Target: longitudinal speed of sound of 3.183 km/s (tolerance 0.040 km/s). Candidates: 10 crystals that contain iodine. Method: PET-OMAD-S, UPET 0.3.1, one candidate per run. Earlier calculations give the following volume per atom for each candidate.

| candidate | structure | volume per atom (Å³) |
|---|---|---|
| CsHgIBr2 | P4/mmm | 36.423 |
| SrIF | P4/nmm | 26.254 |
| Ba2PI | R-3m | 39.011 |
| Li4HI3 | Pm-3m | 23.316 |
| BaSrPI | R3m | 36.019 |
| CsPbI2Cl | P4/mmm | 43.976 |
| LiAlPI | R3m | 25.346 |
| Na4ICl3 | Pm-3m | 25.292 |
| CuI | zinc blende | 26.419 |
| Rb4I3F | Pm-3m | 44.241 |

Earlier results for crystals that contain iodine show that those with a larger volume per atom mostly have a lower longitudinal speed of sound. This guides the choice of candidates.

Candidate 1: SrIF, result 2.869 km/s. The result falls short of the target. The next choice, Li4HI3, has a smaller volume per atom of 23.316 Å³ and gives 3.419 km/s. Linear estimate from the last two results: volume per atom ≈ 24.577 Å³. Nearest remaining candidate: Na4ICl3 (25.292 Å³), result 3.802 km/s. For Na4ICl3, the deviation from the target increased despite the trend in volume per atom. The rule of thumb does not hold in every case. Since the value is above the target, LiAlPI is chosen for its larger volume per atom (25.346 Å³). Result: 3.180 km/s. This is the crystal being searched for, and the search ends.